**Selection from crystals that contain nickel for a given density of states near the Fermi level**

Goal: among 12 crystals that contain nickel, one with a density of states near the Fermi level of 0.334 states/eV per atom, within 0.020 states/eV per atom. Candidates run one by one with PBE in CP2K.

Mean nearest-neighbour distance for each candidate, from earlier calculations:

| candidate | structure | mean nearest-neighbour distance (Å) |
|---|---|---|
| VNiPt | Imm2 | 2.609 |
| Sc3NiC4 | Immm | 1.876 |
| Ni3PtSi2Ge2 | P4mm | 2.386 |
| Al3Ni2 | P-3m1 | 2.447 |
| Ni5PtSi3 | Amm2 | 2.301 |
| LaNiSi | I4_1md | 2.613 |
| NiSiGe | half-Heusler | 2.433 |
| ZrCoNiSi2 | I-4m2 | 2.392 |
| NiPt2Si6 | P-3m1 | 2.419 |
| Al3Ni3Ru2 | Pmm2 | 2.501 |
| NiSiAs | half-Heusler | 2.470 |
| NiAgSb2 | P-3m1 | 2.704 |

Earlier results for crystals that contain nickel show that those with a larger mean nearest-neighbour distance mostly have a higher density of states near the Fermi level. This guides the choice.

Start with Al3Ni3Ru2. Its density of states near the Fermi level is 0.925 states/eV per atom.

This is too high, so a crystal with a smaller mean nearest-neighbour distance is taken next: Sc3NiC4, whose mean nearest-neighbour distance is 1.876 Å. It gives 0.291 states/eV per atom.

The result is too low, so Ni5PtSi3 follows, its mean nearest-neighbour distance larger at 2.301 Å. Result 0.254 states/eV per atom.

With Ni5PtSi3 the result moved away from the target. So mean nearest-neighbour distance is not all that counts, and the search continues. Since the value is below the target, a crystal with a larger mean nearest-neighbour distance comes next. ZrCoNiSi2, whose mean nearest-neighbour distance is 2.392 Å, yields 0.538 states/eV per atom.

Linear estimate from the last two results: mean nearest-neighbour distance about 2.327 Å. Closest remaining is Ni3PtSi2Ge2, at 2.386 Å, giving 0.329 states/eV per atom.

It is within tolerance, so this is the crystal sought.